This entry seeks the biaxial strain in the (0001) plane at which Cu5Mo (R-3c) has a density of 9.054 g/cm³. A deviation of 0.030 g/cm³ is accepted. The runs use PET-MAD-S 1.6 in UPET 0.3.1. Each run must use one of the settings -1.5, 0, +1.5 and +3 %.

The search starts at 0 %. The value there is 9.307 g/cm³. The value so far is too high. It is known that stretching a crystal usually lowers its density. The next setting is chosen on the side this points to. That setting is +3 %. It gives 8.970 g/cm³. The target falls between the runs at 0 % and +3 %. The next run is placed at +1.5 %. The result is 9.122 g/cm³. No available setting meets the target of 9.054 g/cm³. The two neighbouring settings +1.5 % and +3 % bracket it. Both results fall outside the tolerance. The nearest is +1.5 %, which gives 9.122 g/cm³. Linear interpolation puts the target near +2.2 %.